Which of 12 crystals that contain lead has an effective electron mass of 1.15 mₑ, within 0.02 mₑ? I calculate the effective electron mass with GLLB-SC in GPAW, one candidate at a time. The geometries used here had been relaxed with PBE in advance.

From earlier calculations, I already have the minimum direct gap for every candidate:

| candidate | minimum direct gap (eV) |
|---|---|
| Zn3Pb3TeSe3S2 (P31m) | 2.152 |
| CdPbSe2 (R3m) | 2.509 |
| MgPb2SeS2 (Imm2) | 1.968 |
| TiSnPb2O6 (R3m) | 4.219 |
| ZnCdPb6Se8 (P2/m) | 1.106 |
| CaPbTe2 (P4/mmm) | 1.812 |
| HgPbS2 (R3m) | 1.647 |
| SnPbO3 (cubic perovskite) | 4.128 |
| CaTi2PbO6 (P4mm) | 4.628 |
| SrTiSnPbO6 (R3m) | 5.048 |
| ZnPbS2 (R3m) | 2.828 |
| Zn2Hg3PbS6 (P3m1) | 1.101 |

Among crystals that contain lead, those with a larger minimum direct gap have mostly shown a larger effective electron mass in earlier results. I relied on this when selecting candidates. My first calculation is for CdPbSe2 and gives 0.30 mₑ. Too low, so next comes CaTi2PbO6 with a larger minimum direct gap of 4.628 eV, giving 1.15 mₑ. This crystal meets the target of 1.15 mₑ, which ends the search.